A crystal with a work function of 4.845 eV within 0.030 eV is sought among 13 films that contain selenium. The calculations, performed one candidate at a time, employ PBEsol in Quantum ESPRESSO 7.5. For each candidate, the mean nearest-neighbour distance has been determined in earlier calculations. These values are collected below.

| candidate | crystal structure | film | mean nearest-neighbour distance (Å) |
|---|---|---|---|
| PdSeS(100) | Pca2_1 | 11.6 Å | 2.2723 |
| NiCuSe2S2(110) | P2/m | 5.8 Å | 2.2647 |
| Hf5Se3O2(11-20) | – | 9 Å, O at the surface | 2.3889 |
| TlNi2Se2(101) | I4/mmm | 7.3 Å | 2.3575 |
| AuSe(010) | C2/m | 3.7 Å | 2.4236 |
| PdSe2(010) | Pa-3 | 9.4 Å | 2.4507 |
| CuSe2(001) | Pa-3 | 12.1 Å | 2.4027 |
| NbVSe4(100) | Cmmm | 8.7 Å | 2.4274 |
| ZrSiSe(100) | P4/nmm | 9.0 Å | 2.6368 |
| Pb4SeS3(11-20) | R-3m | 10.5 Å | 2.8390 |
| Cu2GeSe3(100) | Imm2 | 6.0 Å | 2.3445 |
| Sn2SeS(11-20) | R-3m | 6.2 Å | 2.7910 |
| LiNiSeS(11-20) | P3m1 | 5.2 Å | 2.2762 |

Within films that contain selenium, a larger mean nearest-neighbour distance has mostly been found together with a smaller work function in previous results, and this observation informs which candidate is examined next.

We begin with ZrSiSe(100), for which the work function comes out as 4.545 eV. With the result too low, PdSe2(010) is selected for its smaller mean nearest-neighbour distance (2.4507 Å). Its calculated value is 4.816 eV. Accordingly, this is the crystal in question, and the search ends here.